## On the volume per atom of crystals that contain tantalum and the search for a target value

To identify which of 9 crystals that contain tantalum has a volume per atom of 14.59 Å³ within 0.20 Å³, we compute the volume per atom of individual candidates sequentially with PBE in VASP. Known values of mean atomic mass for the candidates are given below.

```
candidate          mean atomic mass (u)
Sc2TaF3 (Cmmm)                    54.64
ZrTa2C2 (P4mm)                    95.43
TaP3 (P6_3/mcm)                   68.47
NaTa2 (P6_3/mmc)                 128.30
Ta4TeI (F-43m)                   163.05
LaTaO (P4/nmm)                   111.95
SmTa3Cl2 (I4/mmm)                127.35
Ta4In (I4/mmm)                   167.72
TaNbO (Pmmm)                      96.62
```

Among crystals that contain tantalum, previous calculations indicate that a higher mean atomic mass generally accompanies a larger volume per atom, and the selection is made accordingly.

We begin with TaP3, for which the volume per atom comes out as 16.79 Å³. With the result too high, Sc2TaF3 is selected for its lower mean atomic mass (54.64 u). Its calculated value is 14.66 Å³. This crystal is therefore the one sought, and the search ends after two runs.